Finding the pressure that gives AlInAsP (Pmm2) the wanted volume per atom

Which pressure gives AlInAsP (Pmm2) a volume per atom of 23.4 Å³, within 0.1 Å³? Calculations with PBEsol in GPAW will tell us. Here the choice is fixed in advance: a run is possible at 0, 0.5, 1 and 2 GPa and at no other setting.

First we try 0 GPa, which gives 24.0 Å³. With the value too high, and given that pressure lowers the volume per atom, the next setting to try is 0.5 GPa. It gives 23.8 Å³. The last step helped, but only partly, so we push on to 1 GPa and get 23.7 Å³. A linear estimate from the last two runs points to about 2.50 GPa. Taking the nearest available setting, 2 GPa, we get 23.4 Å³. Here the result is inside the tolerance, and the search is done after four runs.

Putting it all together, this table has each run in sequence, first to last.

```
pressure (GPa),volume per atom (Å³)
0,24.0
0.5,23.8
1,23.7
2,23.4
```